### Which pressure gives Zr2SN2 (P-3m1) the wanted isotopically pure lattice thermal conductivity at 300 K

This search finds the pressure that gives Zr2SN2 (P-3m1) an isotopically pure lattice thermal conductivity at 300 K of 19.9 W/(m K), within 0.3 W/(m K). Each run is a PBEsol calculation in VASP. Only the settings 0, 2, 4 and 8 GPa can be computed.

The search starts at 0 GPa, which gives 16.4 W/(m K). Starting from an end of the range gave a value that was too low. All remaining settings lie on one side, and 4 GPa is next. The result is 19.8 W/(m K). The result lies close enough to 19.9 W/(m K), within the tolerance, and the search is complete.